The task is to find the biaxial strain in the (11-20) plane at which the band gap of Si3N4 (P6_3/m) reaches 5.96 eV, within 0.02 eV. We answer this with HSE06@PBE calculations in GPAW. All structures were first relaxed with PBEsol and then used as they were. In this workflow the setting can take the values -0.8, 0, +0.8 and +1.6 % and nothing in between.

The first run, at +0.8 %, gives 5.63 eV. The result lies below the target. A second run at -0.8 % is needed to find the direction, and it gives 5.95 eV. The result is within the tolerance, which ends the search.